### Screening crystals of space group Pnma for a chosen band gap

In this section I try to find which of 10 crystals of space group Pnma has a band gap of 0.4 eV to within 0.1 eV, calculating the band gap of one candidate after another with PBEsol in VASP.

For each candidate, the mean atomic mass is already known, as shown in the table below.

```
candidate  mean atomic mass (u)
Pb3AsN                    142.1
BaCeO3                     65.1
SrSnS3                     60.5
LiAgTe                     80.8
MnCoBi                    107.6
AlPt                      111.0
MgNi2P                     43.2
NaZnF3                     29.1
LaGaO3                     51.3
LuGaO3                     58.5
```

Since earlier results for crystals of space group Pnma show that a higher mean atomic mass generally comes with a smaller band gap, this was used as a guide in the search.

Starting with AlPt, the band gap comes out as 0.0 eV.

The value is below the target, so the search moves to a candidate with a lower mean atomic mass. This is MnCoBi, whose mean atomic mass is 107.6 u, and it gives 0.0 eV.

Since the result is too low, I chose a crystal with a lower mean atomic mass next, namely LiAgTe (80.8 u), and it gives 0.4 eV.

That is within the tolerance, which identifies this crystal as the one being searched for.